The search described below seeks the pressure at which LaScO3 (R-3c) has a density of 6.12 g/cm³, within 0.01 g/cm³, with every run done with LDA in VASP 6.6.1. Runs are available at 0, 2, 4 and 6 GPa and at no other settings, which means the setting in question can only be one of these.

The search begins at 0 GPa, where the result is 6.05 g/cm³.

It is known that pressure raises the density. With the current value too low, this pointed the search toward 2 GPa, and the run there gave 6.11 g/cm³.

This lies within the tolerance, so the search ends here after two runs.